### Locating the strain along a shortest lattice vector under uniaxial stress that yields a desired electron affinity for ScBiTe2Se (single layer)

Using VASP with PBE, we search for the strain along a shortest lattice vector under uniaxial stress that brings the electron affinity of ScBiTe2Se (single layer) to 4.743 eV within 0.005 eV. Before the calculations, each crystal structure was relaxed with PBEsol. Runs can be carried out only at 0, +1.2, +2.4 and +4.8 %, with no intermediate settings.

The search begins at 0 %, with a result of 4.636 eV.

The opening run at the edge of the range produced a value that is too low. With one side excluded, the search continues at +2.4 %, which yields 4.680 eV.

The last two results, joined by a straight line, meet the target at roughly +5.8 %. At +4.8 %, the nearest setting, the calculation yields 4.741 eV.

No further adjustment is required, as this result meets the tolerance.